We search 12 crystals that contain scandium for a formation energy of -0.4968 eV/atom, within 0.1000 eV/atom. One candidate is calculated at a time, with PBE in VASP.

The following table gives the known mean nearest-neighbour distance of the candidates. All values are from earlier calculations.

```
candidate	structure	mean nearest-neighbour distance (Å)
Sc2AlGaSb4	P4/mmm	2.905
LaScAl2O6	Imm2	1.977
ScZn3B	Pm-3m	2.287
Sc2Ga2InN5	R-3m	2.212
Sc2TiSiO7	Cm	1.790
Sc2AlBiO6	R32	1.970
Sc2PBr3	P4/mmm	2.671
YScTaNbO8	C2	1.959
ScHfTiCuO6	R3	1.986
Sc2TaSbN4	P-6m2	2.254
LiSc2Ga2	P4/mbm	2.725
SrSc2SnO6	R32	2.052
```

For crystals that contain scandium, earlier results link the two properties. Those with a larger mean nearest-neighbour distance mostly have a higher formation energy. The next candidate is chosen on this basis.

Candidate 1 is YScTaNbO8, with a result of -3.1647 eV/atom. Below the target, so we move to a larger mean nearest-neighbour distance. Sc2PBr3 has 2.671 Å and gives -1.3261 eV/atom. This falls short. The next candidate, Sc2AlGaSb4, has a larger mean nearest-neighbour distance of 2.905 Å. Its result is -0.3677 eV/atom. This is too high. So a crystal with a smaller mean nearest-neighbour distance is next: LiSc2Ga2, with 2.725 Å. It gives -0.4541 eV/atom. The search is complete. This is the crystal it was looking for.